## Matching a wanted band gap within crystals that contain antimony

Task: among 8 crystals that contain antimony, find one whose band gap is 2.072 eV, within 0.050 eV. Candidates are computed one after another. We use DD-r2SCANH in the unnamed code. A separate relaxation with r2SCAN gave the crystal structures. For every candidate, the mean atomic mass is already known. It is listed below.

```
candidate,mean atomic mass (u)
Al2In3Sb5 (R3m),101
AlGa4Sb5 (I-4m2),91
Al2Ga3Sb5 (R3m),87
BaSrAgSbO6 (I-4),55
Ba2AgSbO6 (I4/m),60
AlGa4Sb5 (R3m),91
AlGa2InSb4 (Amm2),96
Sr2AgSbO6 (I4/m),50
```

The choice rests on earlier results for crystals that contain antimony. There, a higher mean atomic mass mostly comes with a smaller band gap. We start with Al2In3Sb5. The result is 0.910 eV. The value is too low. We choose Ba2AgSbO6, whose mean atomic mass is lower, at 60 u. It returns 1.921 eV. The last two results define a straight line. It reaches the target at a mean atomic mass of roughly 54 u. The nearest candidate left is BaSrAgSbO6, at 55 u, which gives 2.095 eV. This crystal is the one we were looking for. The search ends.